Finding a given bulk modulus among crystals of space group Pmmm that contain silicon

Task: find which of 11 crystals of space group Pmmm that contain silicon has a bulk modulus of 130 GPa, within 2 GPa. Bulk modulus calculated one candidate at a time with PET-OMAD-S in UPET.

Earlier calculations give the following formation energy for the candidates.

| candidate | formation energy (eV/atom) |
|---|---|
| Ti3NbSi4 | −0.567 |
| ZrTi7Si8 | −0.613 |
| Ti2NbVPdSi3 | −0.549 |
| ZrTi2VSi4 | −0.523 |
| ZrVPd2Si4 | −0.582 |
| Ti3VSi4 | −0.551 |
| Ta4Si3Ge | −0.249 |
| V4Si3Ge | −0.326 |
| HfPdWSi | −0.357 |
| Ti3TaSi4 | −0.536 |
| Ta2SiGe | −0.198 |

For crystals of space group Pmmm that contain silicon, earlier results give a trend: where the formation energy is higher, the bulk modulus is mostly higher. The choice of candidates follows this.

1. Began with Ti3NbSi4, which gives 139 GPa.
2. Above target, so lower formation energy next: ZrTi7Si8, formation energy −0.613 eV/atom, gives 130 GPa.

This is the crystal sought. Search closed.